The question is at which strain along [010] under uniaxial stress the transverse strain of Co5RuW2 (Amm2) reaches 0.4 %, within 0.1 %. Calculations with r2SCAN in VASP 6.6.1 answer it. Calculations are available only at -3, -1.5, +1.5 and +3 %, so the answer must be chosen from these settings.

The first run, at -3 %, gives 0.8 %. Because a crystal that is stretched in one direction usually shrinks across it, a value that is too high calls for a move to +1.5 %. That setting gives -0.4 %. A linear estimate from the last two results puts the target at about -1.5 %, so the run is made at -1.5 %, the closest setting available, and gives 0.4 %. This meets the target of 0.4 % within the tolerance, and no further runs are needed.

For reference, the runs described above are listed below in the order of execution.

```
strain (%)  transverse strain (%)
-3                            0.8
1.5                          -0.4
-1.5                          0.4
```